Finding the biaxial strain in the (100) plane at which YBiSeO2 (Cmcm) reaches a wanted band gap

The task is to find the biaxial strain in the (100) plane that brings the band gap of YBiSeO2 (Cmcm) to 1.378 eV within 0.010 eV. I use PBEsol in SIESTA for each run. I took the crystal structures from earlier relaxations with HSE06. The settings available to me are -1.2, 0, +1.2 and +2.4 %, and nothing in between.

Starting at +1.2 %, I get 1.314 eV. Too low. I need a second run to see which way to move, and at -1.2 % I obtain 1.436 eV. A straight line through the last two runs reaches the target at about -0.1 %. The nearest available setting is 0 %, which gives 1.375 eV. I am now within the tolerance of the target and stop after three runs.